### The volume per atom of GaCuO2 (R-3m) as a function of share of Ga replaced by In: locating the target

For GaCuO2 (R-3m), we are looking for the share of Ga replaced by In that gives a volume per atom of 11.856 Å³ within 0.100 Å³. Each run is a WC calculation in SIESTA 5.4.2. Only 0, 33.3, 66.7 and 100 % are open to us as settings for the runs.

Starting from 0 %, we get 11.056 Å³. A value that is too low from the very end of the range narrows things down to one side. Our next run therefore used 33.3 %, and it returned 11.919 Å³. That is within the tolerance, so the search ends here after two runs.